## A target Fermi velocity among crystals that contain hafnium

The question is which of 15 crystals that contain hafnium has a Fermi velocity of 3.62 ×10⁵ m/s, within 0.20 ×10⁵ m/s. We calculate the Fermi velocity with r2SCAN+rVV10 in VASP, one candidate at a time. Earlier calculations give us the volume per atom for each candidate. They are collected here:

```
candidate           volume per atom (Å³)
HfRh3 (Cu3Au type)                 14.89
HfNbC2 (P4/mmm)                    11.75
HfTaC2 (P4/mmm)                    11.67
HfSiC2 (Pmm2)                      12.35
HfSiN2 (P4/mmm)                    11.00
HfAu2 (I4/mmm)                     18.10
HfRu (CsCl type)                   16.66
HfNi2Sn (Heusler)                  14.93
HfSiC2 (P-6m2)                     13.00
HfPt (CsCl type)                   18.01
HfTaC2 (P-4m2)                     14.75
MgHfBi2 (R-3m)                     27.10
Hf2Au (I4/mmm)                     20.02
HfAg3 (Cu3Au type)                 18.29
HfTe2 (CdI2 type)                  30.89
```

Earlier results for crystals that contain hafnium show that those with a larger volume per atom mostly have a lower Fermi velocity. That gives us a way to choose the next candidate.

First we calculate HfTaC2 (P4/mmm). The result is 8.62 ×10⁵ m/s. We're over the target, so the next candidate should have a larger volume per atom. MgHfBi2 has 27.10 Å³, and it comes out at 5.57 ×10⁵ m/s. The result is above the target, so we pick a crystal with a larger volume per atom, namely HfTe2 at 30.89 Å³, and get 3.64 ×10⁵ m/s. That meets the target of 3.62 ×10⁵ m/s within the tolerance, so this crystal is the answer. The search took three runs.